We seek a crystal with a lattice parameter a of 5.34 Å, within 0.07 Å, among 12 crystals of space group I4_1/a. Each candidate is calculated in turn with PBEsol, using VASP. The table below lists the candidates together with their mean atomic mass, which is already known.

```
candidate,mean atomic mass (u)
WAsSe4,95.77
AgTcO4,44.81
LaNbS4,60.01
Li4HN,7.13
LaAsO4,46.30
VInO4,38.29
NaAlH4,9.00
CaMoO4,33.34
CaSO4,22.69
NaTcO4,30.66
LaNbO4,49.30
LaNbSe4,91.28
```

The choice among candidates rests on a trend seen earlier for crystals of space group I4_1/a. There, a larger lattice parameter a mostly accompanies a higher mean atomic mass. For the first candidate, CaMoO4, the lattice parameter a is 5.21 Å. This result is too low. A crystal with a higher mean atomic mass is taken next. This is VInO4, with a mean atomic mass of 38.29 u, and it gives 4.90 Å. The result for VInO4 moved away from the target, against the rule of thumb. The mean atomic mass is therefore not all that counts. The search goes on. Since the result is too low, a candidate with a higher mean atomic mass is chosen. LaNbS4 has a mean atomic mass of 60.01 u and gives 6.36 Å. A straight line through the last two results puts the target at a mean atomic mass of about 44.84 u. Of the remaining candidates, AgTcO4 comes nearest, with 44.81 u. It gives 5.26 Å. Fitting a straight line through the last two results points to a mean atomic mass of about 45.92 u. LaAsO4 is the closest candidate left, at 46.30 u, and gives 5.18 Å. Contrary to the expected trend, LaAsO4 takes the value further from the target. This shows that the mean atomic mass is not the only factor. The search continues. Since the result is too low, a candidate with a higher mean atomic mass is chosen. LaNbO4 has a mean atomic mass of 49.30 u and gives 5.37 Å. This is the crystal that was looked for. No further candidate needs to be examined.